To determine the strain along [1-100] under uniaxial stress that gives TiHgO3 (R-3c) an effective hole mass of 3.66 mₑ (within 0.01 mₑ), I performed calculations with PBE in CP2K. Before these calculations, I relaxed the structures with a different method, PBEsol. Calculations are available only at the following settings: -2, -1, 0 and +1 %.

The run at +1 %, with which I began, gives 3.88 mₑ. I began at one end of the range of settings, and the result there was too high. All remaining candidates lie on the opposite side, so the second run uses -1 %. It gives 3.67 mₑ. With this result inside the tolerance, no further runs are needed. The search took two runs.